Choosing the share of Hg replaced by Zn that gives HgSe (zinc blende) a target longitudinal speed of sound

The share of Hg replaced by Zn is varied until the longitudinal speed of sound of HgSe (zinc blende) lies within 0.060 km/s of 3.036 km/s. The longitudinal speed of sound is obtained with Stillinger-Weber in LAMMPS. Only the settings 0, 25, 50, 75 and 100 % are available for calculation.

The search starts at 75 %, which gives 4.097 km/s. This is above the target. Since one run gives no direction, a second is made at 50 %. The result is 3.546 km/s.

From a straight line through the last two results, the target lies at about 27 %. The next run is at 25 % and gives 3.310 km/s. The direction was right, but the step was short. At 0 %, further on, the result is 3.050 km/s. The target is met within the tolerance. The search ends with this run.

All runs described above are collected in the following table in chronological order.

```
share replaced (%),longitudinal speed of sound (km/s)
75,4.097
50,3.546
25,3.310
0,3.050
```